The target is a Fermi velocity of 6.64 ×10⁵ m/s with a tolerance of 0.20 ×10⁵ m/s, among 9 crystals that contain selenium. Calculations use PBEsol in VASP, one candidate at a time. The following table gives the mean atomic mass, already known, for each candidate.

```
candidate    structure  mean atomic mass (u)
PtSe       zinc blende                   137
Fe2SeO            R-3m                    52
WSe3         ReO3 type                   105
CsTiSeO           Pmm2                    69
BiSe3              R3m                   111
GaCuSe2         P4/mmm                    73
MnCrSeS           P3m1                    54
NiSe          wurtzite                    69
Cd2TeSe          P-6m2                   108
```

Earlier calculations on crystals that contain selenium show mean atomic masses and Fermi velocities rising mostly together: a higher mean atomic mass tends to come with a higher Fermi velocity. The search relies on this.

The search starts with MnCrSeS, which yields 2.54 ×10⁵ m/s. To raise the value, the next choice has a higher mean atomic mass: BiSe3, with 111 u, giving 6.23 ×10⁵ m/s. Since the value falls short of the target, we pick PtSe, with a higher mean atomic mass of 137 u. Its result is 6.52 ×10⁵ m/s. With this result, the crystal fits the target of 6.64 ×10⁵ m/s, and no further candidates are needed. The search took three runs.